Setting the share of Cd replaced by Zn to reach a wanted volume per atom for CdTe (wurtzite)

Here is a search problem. For CdTe (wurtzite), at which share of Cd replaced by Zn does the volume per atom come to 33.22 Å³ within 0.30 Å³? The runs use bond-order in LAMMPS 22 Jul 2025. For this exercise, a calculation can be done at 0, 12.5, 50, 75 and 100 %, but not in between or beyond these values.

Our first try is at 0 %, and it comes out at 34.09 Å³.

We began at one end of the range and got a value above the target. The search can only continue in one direction now. Trying 12.5 % gives 33.17 Å³.

That is within the tolerance of the target, so no further runs are needed.